Finding the pressure that gives TiSi2 (Fddd) the lattice parameter a we want

For TiSi2 (Fddd), we look for the pressure that brings the lattice parameter a to 4.7290 Å, within 0.0040 Å. Each run uses r2SCAN in VASP. The settings we can actually compute are 0, 2.5, 5 and 7.5 GPa, and that is the full list.

We begin with 0 GPa, which gives 4.7839 Å. Right now we are too high. Here the physics helps: pressure usually shortens the lattice parameters. That points us to 5 GPa, which gives 4.7317 Å. That falls inside the tolerance around the target, and we are done after two runs.